The question here is at which strain along [110] under uniaxial stress the density of KFe2As2 (I4/mmm) comes to 5.07 g/cm³, to within 0.01 g/cm³. Calculations with MACE-MPA-0 in MACE are used to find it. For this question, results are available only for -4.5, -3, -1.5 and 0 %.

The first run, at 0 %, gives 5.00 g/cm³. We know that stretching a crystal usually lowers its density. With the current value too low, this points to -1.5 % as the next setting, and the run there gives 5.04 g/cm³. Fitting a straight line to the last two points, we expect the target at roughly -2.6 %. The closest available choice, -3 %, yields 5.07 g/cm³. Since this falls within the tolerance, the search ends after three runs.